For NbPbO3 (cubic perovskite), we want the biaxial strain in the (001) plane that gives a density of 9.122 g/cm³ within 0.030 g/cm³. Calculations with PET-OMAD-S in UPET settle this. The set of possible settings is limited to -3.6, -2.4, -1.2 and 0 %.

Starting at -3.6 %, we get 9.175 g/cm³.

The value so far is too high. Since stretching a crystal usually lowers its density, the next run uses -1.2 %, which gives 8.887 g/cm³.

The runs at -3.6 % and -1.2 % bracket the target. A run at -2.4 %, between the two, gives 9.036 g/cm³.

There is no setting that works here. The target of 9.122 g/cm³ falls between the results for -3.6 % and -2.4 %, two neighbouring settings, and both miss it by more than the tolerance. -3.6 % is nearer, at 9.175 g/cm³. A straight-line estimate gives about -3.1 %.